The question is: what number of layers brings the electron affinity of HfSe2 (CdI2 type) to 4.601 eV, to within 0.007 eV? The calculations use HSE06@PBE in GPAW. Before these calculations, the structures had been relaxed with PBE+D3(BJ), which is a different method. The available settings are 1, 2, 3 and 5 layers. Values between them cannot be run.

We start at 3 layers. The result is 4.718 eV. Too high. A single run does not say which way to change the setting, so the next run is at 1 layer. It gives 4.604 eV. The result meets the target of 4.601 eV within the tolerance. The search stops here.